Finding the biaxial strain in the (001) plane that brings Ta2VC3 (Immm) to a chosen strain normal to the plane

We look for the biaxial strain in the (001) plane that brings the strain normal to the plane of Ta2VC3 (Immm) to -1.5 %, within 0.2 %, using r2SCAN calculations in VASP. Only the settings -2.4, -1.2, +1.2 and +2.4 % are available for calculation.

Starting at -2.4 %, we get 1.6 %. So far the result is too high, and physics points the way: a crystal that is stretched in a plane usually gets thinner across it. The search therefore tries -1.2 % and obtains 0.8 %. A linear estimate from the last two results points to about +2.2 %. We run the closest setting, +2.4 %, and get -1.4 %. This result lies close enough to the target of -1.5 %, and the search ends after three runs.